## Tuning LaGa2Ni (Cmmm) to a wanted volume per atom by varying the pressure

The question is at which pressure the volume per atom of LaGa2Ni (Cmmm) reaches 18.040 Å³, within 0.090 Å³. I answered it with PBEsol calculations in VASP. For this one, runs can be done at 0, 3, 6 and 12 GPa and nowhere in between.

A first calculation at 12 GPa comes out at 17.280 Å³. At this point the result is too low. The physics helps here: pressure lowers the volume per atom. So 3 GPa is the sensible next step, and it returns 18.590 Å³. A linear estimate from the last two runs says about 6.8 GPa. So the next run is at 6 GPa, the nearest available, giving 18.098 Å³. That is within the tolerance, so the search stops here.